**Screening crystals that contain chlorine for a given elastic constant C12**

The aim is to find, among 13 crystals that contain chlorine, one with an elastic constant C12 of 25.39 GPa (tolerance 1.00 GPa). Each candidate is calculated in turn with PBEsol in VASP. Each candidate's volume per atom, from earlier calculations:

| candidate | volume per atom (Å³) |
|---|---|
| Cs2SnCl6 (Fm-3m) | 30.82 |
| Rb2PbCl6 (Fm-3m) | 29.43 |
| Na2InH4ClO4 (P4/nmm) | 13.13 |
| CuCl (wurtzite) | 18.55 |
| In2BrCl (R-3m) | 32.43 |
| Ti2NCl (P-3m1) | 12.50 |
| Co2NCl (P-4m2) | 12.17 |
| KCl (rock salt) | 30.48 |
| K2CdCl4 (I4/mmm) | 29.50 |
| Cs3MgCl5 (I4/mcm) | 33.96 |
| Sr2NCl (R-3m) | 22.45 |
| Sr2H2BrCl (P4mm) | 19.94 |
| BaICl (P4/nmm) | 34.01 |

Among crystals that contain chlorine, a larger volume per atom has mostly gone with a lower elastic constant C12 in earlier results. The choice follows this.

1. Starting with Sr2H2BrCl, the elastic constant C12 comes out as 22.71 GPa.
2. Below the target, hence Na2InH4ClO4 next, whose volume per atom of 13.13 Å³ is smaller. Result: 24.78 GPa.

The result is within tolerance, so this is the crystal sought, and the search ends after two runs.